**Tuning the in-plane stress of Zr2CN (P4/mmm) through the biaxial strain in the (001) plane**

The aim of this part of the work was to locate the biaxial strain in the (001) plane for which the in-plane stress of Zr2CN (P4/mmm) equals −15.1 GPa within a tolerance of 1.0 GPa. The calculations were carried out with PBE in VASP 6.6.1. Since runs are possible only at -2.4, -1.2, +1.2 and +2.4 %, the answer is restricted to these values.

An initial calculation at −1.2 % yields −7.2 GPa. It is known that more stretching needs more tensile stress. As the current result was too high, this pointed to −2.4 % as the next setting, and the run there gave −15.5 GPa.

The result is thus within the tolerance, and the search concluded after two runs in total. Interpolation between the existing runs indicates that exactly −15.1 GPa corresponds to a setting of about −2.34 %.